**Biaxial strain in the plane normal to [001] as a means to set the volume per atom of ZrSe2 (CdI2 type)**

PBEsol calculations with the unnamed plane-wave code locate the biaxial strain in the plane normal to [001] giving ZrSe2 (CdI2 type) a volume per atom of 22.19 Å³ (tolerance 0.07 Å³). Calculations are available only at -3, -2.5, -2, -1.5, -1, -0.5, 0, +1, +2 and +3 %.

Starting at 0 % gives 22.59 Å³. Because stretching a crystal usually gives it more volume, a value that is too high points to −2.5 %. It gives 21.69 Å³. A linear estimate from the last two runs points to about −1.11 %. We run the nearest setting, −1 %, and obtain 22.22 Å³. The result lies within tolerance, so the search stops after three runs.